Which of the crystals that contain rhodium has the wanted Young's modulus

Question: which of 17 crystals that contain rhodium has a Young's modulus of 126 GPa, within 7 GPa? We calculate the Young's modulus with PET-OMat-S in UPET, one candidate at a time. Here is the volume per atom of each candidate, known from earlier calculations:

```
candidate    structure  volume per atom (Å³)
Co4Rh             R-3m                  11.7
Co4NiRh           P3m1                  11.6
AlRh              P3m1                  14.4
LaYRh2As2         Imm2                  21.3
Ti4CoNiRh2      P4/mmm                  14.3
Al8Ni5Cu2Rh       Cmmm                  12.5
MnCrCoRh        P4/nmm                  12.9
Li2ScTiRh4        R-3m                  14.2
Au3Pd2Pt2Rh       P2/m                  16.1
Ta2Al5Rh        P4/mmm                  16.0
Co5RhW2           Amm2                  12.1
TiAlCoRh          Pmmm                  13.5
Al6Co2RhIr3      P-3m1                  13.1
Hf2GaRh           Pmmm                  17.9
Al4CuRh         P4/mmm                  16.7
Al5PtRh4          P4/m                  13.8
CoNi2Cu3Rh2       Fmm2                  12.2
```

For crystals that contain rhodium, earlier results point one way: a larger volume per atom mostly comes with a lower Young's modulus. The choice of candidate follows this. The first crystal calculated is Hf2GaRh. Result: 80 GPa. Since that is too low, we pick a crystal with a smaller volume per atom, namely Au3Pd2Pt2Rh at 16.1 Å³. It gives 123 GPa. This crystal meets the condition, and the search ends here.